Which of 11 crystals that contain tantalum has a bulk modulus of 138.98 GPa, within 6.00 GPa, is determined by calculating the bulk modulus for one candidate at a time with PET-OMAD-S in UPET 0.3.1. The mean nearest-neighbour distance of each candidate is known from earlier calculations and is listed below.

| candidate | mean nearest-neighbour distance (Å) |
|---|---|
| Ta2Pt6Si (P-6) | 2.607 |
| Ta2PC (P6_3/mmc) | 2.293 |
| TaNbSi (P3m1) | 2.518 |
| TiTa3C4 (P4/mmm) | 2.168 |
| TiTaN (P31m) | 2.097 |
| Ta3Nb2VN6 (P321) | 2.036 |
| TaNbSbPS2 (Pm) | 2.484 |
| TaNbSb2 (Imm2) | 2.769 |
| Ta3NbC4 (I4/mmm) | 2.215 |
| TaNb5CN5 (P3m1) | 2.165 |
| Ta3NbSiC3 (Immm) | 2.228 |

Earlier results for crystals that contain tantalum show that those with a larger mean nearest-neighbour distance mostly have a lower bulk modulus. For crystals that contain tantalum, this is used to guide the choice.

The search starts with TaNb5CN5, which gives 285.95 GPa. A larger mean nearest-neighbour distance is sought because the last value is too high. The candidate Ta2Pt6Si (2.607 Å) is taken and gives 236.25 GPa. As the last value lies above the target, TaNbSb2, with a larger mean nearest-neighbour distance of 2.769 Å, follows. It yields 140.16 GPa. The result for TaNbSb2, 140.16 GPa, meets the target.